# How the strain along [001] under uniaxial stress can bring VCoSi (half-Heusler) to a wanted band gap

To find out at which strain along [001] under uniaxial stress the band gap of VCoSi (half-Heusler) equals 0.513 eV to within 0.007 eV, a series of PBE calculations was run in VASP. Only the settings 0, +1, +2 and +3 % were available for the runs.

The first run, at 0 %, gives 0.562 eV. Run one used an end setting and came out too high. That leaves settings on one side only. Next is +2 %, which gives 0.493 eV. A straight line through the last two runs reaches the target at about +1.4 %, so the next run was made at the nearest available setting, +1 %, which gives 0.529 eV. Neither +1 % nor +2 % meets the tolerance, although the target of 0.513 eV lies between their results and the two settings are neighbours. The closest result is 0.529 eV, from +1 %. Drawing a straight line between both results gives about +1.4 % for the target.